We wanted to find the pressure at which the lattice parameter a of Al2AsP (R3m) came to 3.9202 Å, within 0.0040 Å, and answered this with PBEsol calculations in GPAW. The available settings were 0, 1.5, 3 and 6 GPa, and no calculations were made between or beyond them.

We began at 0 GPa and obtained 3.9446 Å. Given a value that was too high, and given that pressure usually shortens the lattice parameters, the search moved to 3 GPa. The calculation returned 3.8986 Å. The linear estimate from the last two runs was about 1.6 GPa. The closest setting available was 1.5 GPa, and it gave 3.9207 Å. With the result inside the tolerance around the target of 3.9202 Å, the search finished after three runs.